Finding a crystal with a chosen ionisation energy among films that contain indium

We have 14 films that contain indium and want the one whose ionisation energy is 4.6 eV, give or take 0.1 eV. Each candidate is calculated separately with r2SCAN in VASP.

Earlier calculations give the following band gaps for the candidates:

| candidate | crystal structure | film | band gap (eV) |
|---|---|---|---|
| AlGaIn2P4(010) | Cm | 10.0 Å | 1.399 |
| Ga4InP5(010) | Cm | 3.9 Å | 2.160 |
| GaInBiAs(11-20) | R3m | 6.6 Å | 0.394 |
| GaInO3(11-20) | R3c | 10.5 Å | 1.942 |
| InCuTe2(110) | I-42d | 4.5 Å | 1.210 |
| Ga3In3Sb2As4(010) | Cm | 12.8 Å | 0.774 |
| Al3InN4(010) | Cm | 8.0 Å | 1.964 |
| AlIn2Sb2As(010) | Imm2 | 19.8 Å | 0.679 |
| Al3GaInP5(11-20) | R3m | 7.8 Å | 1.690 |
| LiInO2(110) | I4_1/amd | 6.1 Å | 2.135 |
| InAgSe2(110) | I-42d | 10.7 Å | 1.317 |
| InHO2(100) | Pmn2_1 | 5.0 Å | 1.923 |
| Al2InSbAs2(100) | Imm2 | 4.2 Å | 1.796 |
| Cs2NaInCl6(110) | Fm-3m | 14.8 Å | 3.498 |

Looking at earlier results for films that contain indium, the ones with a larger band gap mostly show a higher ionisation energy, so the band gap serves as a guide in the choice.

I started with Al3InN4(010), which gives 5.5 eV.

Too high. A smaller band gap should help, so InCuTe2(110) is next, with a band gap of 1.210 eV, and it gives 4.9 eV.

Fitting a straight line to the last two results gives a band gap of about 0.833 eV. The remaining candidate closest to that is Ga3In3Sb2As4(010) (0.774 eV), and it comes out at 4.8 eV.

The result is above the target, so I moved to a crystal with a smaller band gap, namely AlIn2Sb2As(010) (0.679 eV). That gives 4.8 eV.

To bring the value down, the next candidate needs a smaller band gap. That is GaInBiAs(11-20), with 0.394 eV, which gives 4.7 eV.

So this crystal is the one, found after five runs.